Among 11 films with (10-10) faces that contain hafnium, I searched for one with a surface energy of 1.572 J/m², within 0.070 J/m². The calculations used PBE in Quantum ESPRESSO 7.5, one candidate per run.

The mean nearest-neighbour distance of every candidate is already known from earlier calculations. I have listed them below.

```
candidate        crystal structure    film  mean nearest-neighbour distance (Å)
HfGaRh(10-10)                P-62m  12.5 Å                                2.639
HfMoP(10-10)                 P-62m  12.0 Å                                2.562
HfTi2N3(10-10)               P-3m1   8.0 Å                                2.033
ZrHf(10-10)                   R-3m   5.5 Å                                2.982
ZrHfC2(10-10)                 R-3m   5.7 Å                                2.141
Hf3CN2(10-10)                P-3m1   8.4 Å                                2.142
ZrHf2C3(10-10)               P-3m1   5.7 Å                                2.137
ZrHf2CN2(10-10)              P-3m1   5.6 Å                                2.075
Hf2CO(10-10)                  R-3m   3.8 Å                                2.161
HfTaC2(10-10)                 R-3m   3.7 Å                                2.128
HfN(10-10)               NiAs type   8.2 Å                                2.220
```

I went by a trend seen in earlier results for films with (10-10) faces that contain hafnium. Those with a larger mean nearest-neighbour distance mostly have a lower surface energy. The first candidate is ZrHf2CN2(10-10). Its surface energy comes out as 2.692 J/m². That is too high. So the next candidate has a larger mean nearest-neighbour distance: HfGaRh(10-10), at 2.639 Å. It gives 1.949 J/m². The last two results, on a straight line, reach the target at a mean nearest-neighbour distance near 2.925 Å. Among the candidates left, ZrHf(10-10) is nearest with 2.982 Å. It comes out at 1.571 J/m². That matches the target of 1.572 J/m². The search ends with this crystal, after three runs.